## Ag2As2Te3S3 (Cm): the share of Te replaced by Se that gives a chosen volume per atom

Calculations with PBEsol in GPAW are used to find the share of Te replaced by Se that brings the volume per atom of Ag2As2Te3S3 (Cm) to 23.19 Å³, within 0.10 Å³. Calculations can be done at 0, 33.3, 66.7 and 100 % and at no other setting.

At 66.7 %, the first run gives 22.90 Å³.
This is too low, and one run does not show which way to go, so a second run is made at 33.3 %. It gives 23.25 Å³.
The result lies close enough to 23.19 Å³, so the search stops after two runs.